Out of 15 crystals of space group Cmcm, which one comes to a formation energy of -0.56 eV/atom, within 0.09 eV/atom? We check the candidates one after another with PBEsol in VASP 6.6.1.

The mean nearest-neighbour distance of every candidate is known from previous calculations. Here they are:

| candidate | mean nearest-neighbour distance (Å) |
|---|---|
| NbCrO4 | 1.8618 |
| Sr3Sn2O7 | 2.1525 |
| BaCuO2 | 2.0612 |
| ZrNi | 2.6176 |
| LaGe | 3.0957 |
| Nb3N5 | 1.9827 |
| TiGe | 2.5444 |
| CsAg2Br3 | 2.8244 |
| Rb2FeO4 | 1.9954 |
| CsAgCl2 | 2.7468 |
| Cu2AuSn | 2.6848 |
| HfTa2C3 | 2.2268 |
| GaIn2N3 | 2.0394 |
| Mg3VN3 | 1.9512 |
| Li4GeO4 | 1.8451 |

The choice is guided by a pattern seen earlier in crystals of space group Cmcm. Those whose mean nearest-neighbour distance is larger mostly have a higher formation energy.

We start with Li4GeO4, which comes out at -2.07 eV/atom. The value lies below the target. A crystal with a larger mean nearest-neighbour distance should help, so ZrNi (2.6176 Å) is next, giving -0.48 eV/atom. So ZrNi, with -0.48 eV/atom, is a crystal that meets the target. It took two runs.